We look for a crystal among 8 films that contain oxygen whose electron affinity is 3.32 eV, to within 0.06 eV. Each candidate is calculated separately with vdW-DF2, using SIESTA 5.4.2. Before these calculations, all structures were relaxed with PBEsol. The table below lists the band gap of each candidate, known from earlier calculations.

| candidate | crystal structure | film | band gap (eV) |
|---|---|---|---|
| YTaO4(010) | P2/c | 16.3 Å | 4.07 |
| ZrHfO4(001) | P2_1/c | 10.7 Å | 3.42 |
| CdSnO3(0001) | R-3 | 15.0 Å | 1.44 |
| Sc2O3(0001) | R-3c | 9.4 Å | 4.11 |
| ZnCd2HgO4(11-20) | P3m1 | 5.2 Å | 0.94 |
| Mg5ZnO6(100) | C2/m | 6.3 Å | 3.25 |
| KIO3(010) | P2_1/m | 9.6 Å | 3.31 |
| Mg2SiSnO6(100) | – | 10 Å, Sn at the surface | 2.33 |

Among films that contain oxygen, a larger band gap mostly goes with a smaller electron affinity, as earlier results show. We use this to choose which candidate to calculate. For ZnCd2HgO4(11-20), the first candidate, the electron affinity is 4.81 eV. The result is above the target. We therefore choose a candidate with a larger band gap, namely Mg2SiSnO6(100) (2.33 eV), and obtain 4.37 eV. Since we are above the target, we move to a larger band gap. ZrHfO4(001), at 3.42 eV, gives 3.28 eV. Hence this crystal is the one we set out to find, and the search ends.